# Screening sheets that contain selenium for a target minimum direct gap

Target: a minimum direct gap of 1.25 eV, within 0.05 eV, among 11 sheets that contain selenium. Candidates are calculated sequentially with r2SCAN+D3(BJ) in VASP.

The mean nearest-neighbour distance of each candidate is known from earlier calculations and is listed below.

| candidate | form | mean nearest-neighbour distance (Å) |
|---|---|---|
| Ga4SeS3 | single layer | 2.35 |
| ZrPtSn2Se8 | 2 layers | 2.58 |
| Ga2InSe3 | 2 layers | 2.50 |
| ZrHfSe3S | single layer | 2.61 |
| Mg2Al2Se5 | single layer | 2.45 |
| ZrTi2Sn2Se10 | single layer | 2.61 |
| In2SeS | parallel, S over In | 2.58 |
| SnSe2 | 4 layers | 2.71 |
| Hf3SeS5 | 2 layers | 2.55 |
| SnSeS | parallel, Se over S | 2.63 |
| GaIn5Te3Se3 | single layer | 2.64 |

The search draws on a trend seen in earlier results for sheets that contain selenium, where a larger mean nearest-neighbour distance mostly comes with a smaller minimum direct gap.

1. The search starts with SnSeS. Its minimum direct gap comes out at 1.44 eV.
2. The result lies above the target. We therefore move to a larger mean nearest-neighbour distance and try GaIn5Te3Se3 (2.64 Å), which gives 1.97 eV.
3. The result for GaIn5Te3Se3 moved away from the target, contrary to the rule of thumb, so the mean nearest-neighbour distance does not determine the outcome on its own. The search continues. Since the value is too high, SnSe2 is tried next because of its larger mean nearest-neighbour distance of 2.71 Å. Its result is 1.27 eV.

With this result inside the tolerance, the crystal sought has been found.